AlGa3In2As6 (C2): the share of As replaced by P that gives a chosen bulk modulus

The question here is the share of As replaced by P at which the bulk modulus of AlGa3In2As6 (C2) comes to 69.8 GPa, within 0.6 GPa. It is answered by calculations with PET-MAD-S 1.6+D3(BJ) in UPET. Calculations can be done at 16.7, 50, 83.3 and 100 % and at no other setting.

A first calculation at 16.7 % yields 65.2 GPa. A value that is too low at the outermost setting leaves a single direction open. The search therefore continues with 50 % and obtains 69.4 GPa. This agrees with 69.8 GPa to within the tolerance, and the search is complete.